### Setting the uniaxial stress of RbTiCuN2 (P-4m2) by strain along [100] under uniaxial stress

Using VASP at the PBEsol level, we searched for the strain along [100] under uniaxial stress giving RbTiCuN2 (P-4m2) a uniaxial stress of -2.45 GPa, within 0.40 GPa. Only -3, -1.5, +1.5 and +3 % can be used as settings for the runs.

At +1.5 % the result is 2.21 GPa.

Because more stretching needs more tensile stress, a result that is too high calls for a move towards -1.5 %. That run gives -2.24 GPa.

At -1.5 % the result, -2.24 GPa, meets the target. The search needed two runs.